# Finding the thickness of a film with (11-20) faces that gives CdSiN2 (R3m) the wanted minimum direct gap

The question was which thickness of a film with (11-20) faces brings the minimum direct gap of CdSiN2 (R3m) to 0.820 eV, give or take 0.030 eV. I answered it with WC runs in SIESTA. The structures were relaxed with PBEsol before these calculations. We can only run it at 4.7, 6.3, 7.8 and 9.4 Å.

The starting point was 7.8 Å, which gave 0.586 eV. The value was too low. With one point I didn't know the direction, so I tried 4.7 Å. That gave 0.925 eV. The runs at 4.7 Å and 7.8 Å bracket the target. Next was 6.3 Å, in between. That gave 0.806 eV. This lies within the tolerance of the target. The search took three runs.